Dependence of the density of ZnSiBiP (R3m) on pressure

Calculations with PBE in GPAW 26.7.0 are used to find the pressure at which ZnSiBiP (R3m) attains a density of 5.57 g/cm³, to within 0.01 g/cm³. Runs can be carried out at 0, 0.5, 1, 1.5 and 2 GPa, and at no other setting.

A first calculation at 0 GPa yields 5.51 g/cm³. It is known that pressure raises the density. As the result so far is too low, the search moves to 1 GPa, where the value is 5.62 g/cm³.

A straight line through the last two runs reaches the target at about 0.55 GPa. The nearest available setting is 0.5 GPa, which gives 5.57 g/cm³. This value lies within the tolerance of the target, so the search stops here.